Exercise: a search through crystals of three elements for a chosen band gap

In this exercise, we search 13 crystals of three elements for one with a band gap of 0.970 eV, to within 0.200 eV. Each candidate is calculated separately with WC in FLEUR MaX-R8.1. The crystal structures had been relaxed with PBEsol before these calculations.

We already know the mean atomic mass of all candidates. They are listed below.

```
candidate  structure  mean atomic mass (u)
Ca4P2O        I4/mmm                 34.04
YGaN2           R-3m                 46.66
MnGaNi2      Heusler                 60.51
Li8ZrO6          R-3                 16.18
Cd3Pd3Sb2         Pm                112.50
Al2Co3Cu3       Amm2                 52.68
ScInN2          P3m1                 46.95
KCu4S3        P4/mmm                 48.68
Sc2InN3         C2/m                 41.13
SrPbTe2       P4/mmm                137.50
KYO2            R-3m                 40.00
Cs2SnI6        Fm-3m                127.33
Ta2ZnMo      Heusler                130.81
```

To choose the next candidate, we use a trend seen in earlier results for crystals of three elements: those with a higher mean atomic mass mostly have a smaller band gap.

Our first run is for Li8ZrO6, which gives 4.973 eV. The value is too high, so we choose Cs2SnI6, which has a higher mean atomic mass of 127.33 u. The calculation gives 0.000 eV. From a linear estimate based on the last two runs, the target should lie at a mean atomic mass near 105.65 u. The closest candidate left is Cd3Pd3Sb2, with 112.50 u. Its result is 0.000 eV. The value is too low, so we choose MnGaNi2, which has a lower mean atomic mass of 60.51 u. The calculation gives 0.000 eV. We need a higher result, which points to a lower mean atomic mass. Ca4P2O, with 34.04 u, gives 1.159 eV. This lies within the tolerance of the target, so we have found our crystal.